Which of 10 films that contain cadmium reaches an ionisation energy of 6.04 eV, within 0.04 eV? To answer this, the ionisation energy is computed with PBE in VASP 6.6.1 for one candidate at a time.

As a starting point, the workflow draws on earlier calculations of the mean nearest-neighbour distance, listed here for every candidate.

```
candidate          crystal structure    film  mean nearest-neighbour distance (Å)
Cd5Se2S3(11-20)                  R3m   8.5 Å                                2.539
Zn4CdTe4S(100)                  Imm2   6.5 Å                                2.529
CdSb4(001)                    P2_1/c  13.6 Å                                2.851
CdZnS2(11-20)                   P3m1   4.0 Å                                2.326
ZnCdTe2(11-20)                  P3m1   6.8 Å                                2.680
Zn3Cd2SeS4(11-20)                R3m   6.0 Å                                2.377
Mg2ZnCdS4(11-20)                P3m1   8.1 Å                                2.383
Cd3Se2S(100)                    Imm2   6.5 Å                                2.563
Cd3Hg2Te4Se(100)               I-4m2   9.3 Å                                2.768
CdSe(10-10)                 wurtzite   7.6 Å                                2.611
```

Since, among films that contain cadmium, the ionisation energy has mostly been lower where the mean nearest-neighbour distance is larger, the workflow takes this into account when choosing the next candidate.

Starting the search, Cd3Hg2Te4Se(100) is calculated first and gives 5.16 eV. The result falls short of the target, so the search moves to Zn4CdTe4S(100), whose mean nearest-neighbour distance of 2.529 Å is smaller. It gives 5.41 eV. With the last result too low, CdZnS2(11-20) is chosen next for its smaller mean nearest-neighbour distance of 2.326 Å. Its calculation gives 6.26 eV. The linear estimate from the last two results is a mean nearest-neighbour distance of about 2.379 Å. Among those left, Zn3Cd2SeS4(11-20) lies closest (2.377 Å) and gives 6.02 eV. Since the result lies within the tolerance around the target of 6.04 eV, this crystal is the one sought, and the search is complete.